A screen of crystals that contain strontium for a chosen maximum zone-centre phonon frequency without LO shift

We search 15 crystals that contain strontium for one with a maximum zone-centre phonon frequency without LO shift of 279.12 cm⁻¹ to within 30.00 cm⁻¹. Candidates are calculated one after another using LDA in VASP.

Values of the bulk modulus are already available for all candidates from earlier calculations and are summarized in the following table.

```
candidate,bulk modulus (GPa)
Sr2CaF6 (P-3m1),93.2
SrZr2PbO6 (Pmm2),147.3
BaSrZr2O6 (Fm-3m),175.8
SrCdO2 (R-3m),127.9
SrHg (CsCl type),39.0
SrTi2PbO6 (Fm-3m),203.5
SrSe (rock salt),50.1
BaSrTi2O6 (Fm-3m),197.6
Sr2ZrPbO6 (P4/mmm),158.4
BaSrTiSnO6 (Pmm2),164.8
SrGeS3 (cubic perovskite),73.2
SrS (rock salt),58.4
SrCaS2 (R-3m),62.6
Sr2HfTiO6 (P4mm),173.4
BaSrHfTiO6 (Pmm2),173.2
```

The choice of the next candidate follows a tendency seen in earlier results for crystals that contain strontium, where a higher bulk modulus mostly goes with a higher maximum zone-centre phonon frequency without LO shift. The search begins with Sr2ZrPbO6. Its maximum zone-centre phonon frequency without LO shift is 806.13 cm⁻¹. With the result above the target, we continue with SrS, whose bulk modulus is lower at 58.4 GPa. It gives 194.30 cm⁻¹. The last two results define a straight line that reaches the target at a bulk modulus of about 72.3 GPa. The nearest candidate still available is SrGeS3, with 73.2 GPa, and its result is 302.57 cm⁻¹. This crystal is therefore the one that was sought, and the search ends after three runs.